Which of 13 crystals that contain vanadium has a bulk modulus of 155 GPa, to within 7 GPa? The bulk modulus is calculated for one candidate at a time, with MACE-MPA-0 in MACE 0.3.16.

For each candidate the formation energy is known from earlier work, and the values are shown below.

```
candidate  structure  formation energy (eV/atom)
VW2Si3Ge3         Cm                     −0.2020
TaNb2VN4        R-3m                     −0.9422
Hf2V2N3          R3m                     −1.2516
Ta2VSi6         C222                     −0.4691
Hf2VRh        P4/mmm                     −0.4418
Ta2Nb2VC5        R3m                     −0.5400
TaNbVC3         I4mm                     −0.5197
VN         rock salt                     −1.0415
V4ZnPbC2       P-6m2                     −0.2649
V2MnCoSb2        R3m                     −0.1155
TiTaVSi6          P2                     −0.4997
VMoB4           Pmmm                     −0.5233
ZrTiV2N4        P2/m                     −1.3263
```

In earlier results for crystals that contain vanadium, crystals with a higher formation energy have usually had a lower bulk modulus. The search makes use of this trend.

For Hf2V2N3, the first candidate, the calculated bulk modulus is 230 GPa.

This is too high, so the next candidate should have a higher formation energy: TaNb2VN4, with −0.9422 eV/atom. It gives 279 GPa.

The rule of thumb fails here: TaNb2VN4 lies further from the target than before. The formation energy is not all that counts, and the search continues. To bring the value down, we pick a crystal with a higher formation energy: VW2Si3Ge3, at −0.2020 eV/atom. This gives 180 GPa.

The result is above the target, so we move to a crystal with a higher formation energy. We choose V2MnCoSb2 (−0.1155 eV/atom), which gives 150 GPa.

As this falls within the tolerance, the search ends with this crystal, after four runs in total.